The target is a transverse speed of sound of 1.964 km/s with a tolerance of 0.040 km/s, among 13 crystals of space group Pm that contain sulfur. Calculations use PBEsol in the unnamed code, one candidate at a time. The mean nearest-neighbour distance of every candidate is known from earlier calculations and listed below.

| candidate | mean nearest-neighbour distance (Å) |
|---|---|
| MgZnCd2TeS3 | 2.439 |
| In4TeS3 | 2.573 |
| InCuSeS | 2.357 |
| Li4Cd2GeSnS8 | 2.354 |
| Mg2Cd2TeS3 | 2.500 |
| Al2Cu2S3O | 2.084 |
| Y2Au2SO3 | 2.115 |
| MgMnCu4Si2S8 | 2.205 |
| Mg8TeSeS6 | 2.473 |
| In4Se3S | 2.607 |
| MgZnCd2S4 | 2.406 |
| Al4SeS3 | 2.319 |
| In4SeS3 | 2.542 |

Among crystals of space group Pm that contain sulfur, a larger mean nearest-neighbour distance has mostly gone with a lower transverse speed of sound in earlier results, and the search uses this.

In4TeS3 is calculated first and gives 1.861 km/s. The value is too low. Moving to a smaller mean nearest-neighbour distance, we take In4SeS3, whose mean nearest-neighbour distance is 2.542 Å, and obtain 1.899 km/s. Since the value falls short of the target, we pick Mg2Cd2TeS3, with a smaller mean nearest-neighbour distance of 2.500 Å. Its result is 1.971 km/s. This crystal is the one that was looked for, so the search ends after three runs.